The lattice parameter c of AgBiSe2 (R-3m) depends on the share of Se replaced by S. We look for the setting that gives 19.29 Å, within 0.04 Å. Each run uses PET-OMat-S in UPET. We restrict the search to the settings we can compute, which are 0, 12.5, 75 and 100 %.

We begin with 0 %. This gives 19.87 Å.

The first run used a setting at one end of the range and gave a value that is too high. Only settings on one side remain. The next run therefore uses 12.5 %, which gives 19.79 Å.

Fit a straight line to the last two points. It predicts the target at about 91 %. At 100 %, the nearest setting, we obtain 19.06 Å.

The last two runs give a linear estimate of about 72 %. We choose 75 %, the closest setting, and find 19.29 Å.

This lies within the tolerance of the target, so the search ends.